**A search through crystals of space group C2/m for a specific formation energy**

We have 10 crystals of space group C2/m and want the one whose formation energy is −0.53 eV/atom, give or take 0.07 eV/atom. Each candidate is calculated separately with PET-MAD-S 1.6 in UPET 0.3.1. The mean nearest-neighbour distance of every candidate is available from previous calculations, listed below.

| candidate | mean nearest-neighbour distance (Å) |
|---|---|
| Hf3SiSe8 | 2.545 |
| ZrTi5N6 | 2.101 |
| Li3Os4Si3 | 2.418 |
| Zr2HfN3 | 2.260 |
| W3Mo2 | 2.733 |
| TiZnTl2S4 | 2.586 |
| TiW2 | 2.715 |
| ZrHfN2 | 2.267 |
| YSc2InN4 | 2.276 |
| Hf2V2CN3 | 2.099 |

What helps in picking candidates is that, for crystals of space group C2/m, earlier results mostly pair a larger mean nearest-neighbour distance with a higher formation energy.

1. The calculation for Hf3SiSe8, the first candidate, gives −1.06 eV/atom.
2. The result is below the target, so I moved to a crystal with a larger mean nearest-neighbour distance, namely TiW2 (2.715 Å). That gives −0.13 eV/atom.
3. A linear estimate from the last two results suggests a mean nearest-neighbour distance of about 2.642 Å. Among those left, TiZnTl2S4 is closest with 2.586 Å. Its result is −0.95 eV/atom.

Result after three runs: no crystal found. What we computed and the rule behind the search both point to a mean nearest-neighbour distance between 2.586 Å and 2.715 Å for the crystal we are after. Every untried candidate falls outside that range. The closest was TiW2, at −0.13 eV/atom.